# Finding a target change in volume per atom among point defects in crystals that contain antimony

Using PET-OMat-S in UPET, we calculate the change in volume per atom of candidates from a set of 16 point defects in crystals that contain antimony, one at a time, until one lies within 0.2 % of 3.1 %.

From earlier calculations we already know the distance to the site's neighbours of every candidate. The values are collected here:

| candidate | crystal structure | defect | mean distance to neighbours (Å) |
|---|---|---|---|
| Al5Sb2As2P | Cm | S-doped, cell of 30 atoms | 2.5020 |
| AlIn2Sb3 | P3m1 | Pb-doped, cell of 24 atoms | 3.0174 |
| MgTiNi2Sb2 | I-42d | 12.5% Te | 2.8607 |
| Zn2Sn2Sb3As | C2 | Pb-doped, cell of 32 atoms | 2.9007 |
| YSb | rock salt | Si-doped, cell of 32 atoms | 2.9757 |
| In6Sb2As3P | P3m1 | Sn-doped, cell of 36 atoms | 2.7620 |
| In2SbAs | R3m | Ge-doped, cell of 28 atoms | 2.6446 |
| Zr3Ni3Sb4 | I-43d | 12.5% Sn | 2.5703 |
| Ga3In2Sb5 | R3m | Mg-doped, cell of 30 atoms | 2.7813 |
| LaSbTe | P4/nmm | Pb-doped, cell of 24 atoms | 3.3373 |
| ZnSb | Pbca | Sn-doped, cell of 32 atoms | 2.7724 |
| LaCuSbO | P4/nmm | 25% Ge | 2.4100 |
| La5Sb3 | P6_3/mcm | Sr-doped, cell of 32 atoms | 3.4362 |
| K3Au3Sb2 | R-3m | Zn-doped, cell of 32 atoms | 2.6254 |
| CdSnSbP | R3m | Se-doped, cell of 28 atoms | 2.7935 |
| GeSb2Te4 | R-3m | 25% I, +1.5% biaxial strain in the (0001) plane | 3.4292 |

For point defects in crystals that contain antimony, earlier results suggest that the distance to the site's neighbours and the change in volume per atom rise together: a larger distance to the site's neighbours mostly means a larger change in volume per atom. The choice of candidate follows this rule.

The search begins with Sn-doped ZnSb. Its change in volume per atom is 0.1 %.

Too low. We pick Pb-doped AlIn2Sb3, whose distance to the site's neighbours is larger at 3.0174 Å, and obtain 3.0 %.

This is the crystal we were looking for, so the search stops here.